Goal: among 15 crystals of space group Cm that contain nitrogen, one with a shear modulus of 29.8 GPa, within 4.0 GPa. I run PET-MAD-S 1.6+D3(BJ) in UPET on the candidates one after the other. Listing the formation energy of each candidate, taken from calculations done before:

\begin{tabular}{lr}
\hline
candidate & formation energy (eV/atom) \\
\hline
Sc2AlIn3N6 & -0.95 \\
GaB5PN5 & -1.00 \\
Al3GaIn2N6 & -0.96 \\
Sc3AlIn2N6 & -1.35 \\
Sc4AlGaIn2N8 & -1.34 \\
ScB7N8 & -1.25 \\
Sc4AlGa3N8 & -1.42 \\
YSc5InN7 & -1.92 \\
Y3Sc2GaN6 & -1.76 \\
AlB5PN5 & -1.03 \\
Sc2GaIn3N6 & -0.77 \\
InB5PN5 & -0.95 \\
Sc3Al2InN6 & -1.56 \\
AlB2PN2 & -0.64 \\
Ga3In3Sb2N4 & -0.08 \\
\hline
\end{tabular}

Among crystals of space group Cm that contain nitrogen, a higher formation energy has mostly gone with a lower shear modulus in earlier results, so I let that guide the choice.

The first candidate is Sc2GaIn3N6, and its shear modulus comes out as 111.1 GPa.

The result is above the target, so I picked Ga3In3Sb2N4, with a higher formation energy of -0.08 eV/atom. Result: 28.5 GPa.

Good enough: this crystal meets the target, and it took two runs.